The question taken up next concerns Mg5Hg3Se4S4 (R3m): which biaxial strain in the (0001) plane gives it an in-plane stress of 2.520 GPa, to within 0.200 GPa? It is settled by calculations with PET-OMAD-S in UPET 0.3.1. Calculations are available at -3, -1.5, +1.5 and +3 % and at no other settings.

At +1.5 %, the starting point, the result is 1.234 GPa. So far the result is too low. It is known that more stretching needs more tensile stress, and this points the search toward +3 %. The value there is 2.425 GPa. The target of 2.520 GPa is thereby met within the tolerance, after two runs in all.